## On the biaxial strain in the (0001) plane required for a prescribed mean nearest-neighbour distance of SiPbP2 (P3m1)

The aim is to identify the biaxial strain in the (0001) plane for which SiPbP2 (P3m1) exhibits a mean nearest-neighbour distance of 2.3526 Å within 0.0005 Å. The calculations employ SevenNet-l3i5+D3(BJ) as implemented in SevenNet 0.13.0. The set of settings at which runs were possible comprises -1.6, -0.8, 0, +0.8 and +1.6 % and no others.

At 0 %, the first result is 2.3500 Å.

The value obtained so far is too low. Since stretching a crystal usually moves its atoms apart, the next run used +0.8 %, which gave 2.3527 Å. This falls within the tolerance, and the search is accordingly concluded.